For Zr2NiPtSi4 (Pm), I look for the biaxial strain in the (001) plane at which the mean nearest-neighbour distance comes to 2.5409 Å, within 0.0010 Å, using PBE in VASP. I can run the calculations at -2, -1, 0, +1 and +2 % and at no other settings.

Starting at 0 %, I get a value of 2.5261 Å. The value so far is too low. Since stretching a crystal usually moves its atoms apart, I move to +1 %, which gives 2.5326 Å. Drawing a straight line through the last two results, I expect the target near +2.3 %. I run the nearest available setting, +2 %, and get 2.5403 Å. That result is close enough to 2.5409 Å, and the search ends after three runs.